# Search over thickness of a film with (110) faces for the target minimum direct gap of LiF (rock salt)

For LiF (rock salt), we vary the thickness of a film with (110) faces and calculate the minimum direct gap with r2SCAN in the unnamed plane-wave code until it meets 6.943 eV, within 0.005 eV. Our setup supports runs at 4.3, 9.9, 15.6 and 21.3 Å only.

A first run at 4.3 Å returns 6.548 eV. The opening run at the extreme setting falls short of the target. This leaves settings on one side only, and 9.9 Å comes next, with a result of 6.946 eV. The result matches the target of 6.943 eV within the tolerance, and the search stops after two runs.